Finding the biaxial strain in the (010) plane that gives Nb6C5 (C2/m) a chosen density

For Nb6C5 (C2/m), I searched for the biaxial strain in the (010) plane that gives a density of 7.345 g/cm³ within 0.020 g/cm³, using calculations with PET-OMat-S in UPET 0.3.1. The settings available to me were 0, +1.5, +3 and +4.5 %, and no others.

The first calculation was at 0 %, and the result was 7.501 g/cm³. The value so far was too high. Since stretching a crystal usually lowers its density, I moved to +1.5 %, which gave 7.349 g/cm³. Because this result is within the tolerance of the target, I did not need any further runs.